This search finds the pressure for which the minimum direct gap of Ag3SbS3 (R3c) equals 1.291 eV within 0.010 eV. Calculations: PBE, the unnamed code. The available settings are 0, 0.5, 1, 1.5 and 2 GPa. No other settings can be run.

We start at 0 GPa. The result is 1.521 eV. The first run used an end setting and gave a value that was too high. Only settings on one side remain. The next is 0.5 GPa, which gives 1.440 eV. A linear estimate from the last two runs points to about 1.42 GPa. We run the nearest setting, 1.5 GPa, and get 1.291 eV. This lies within the tolerance of the target. The search took three runs.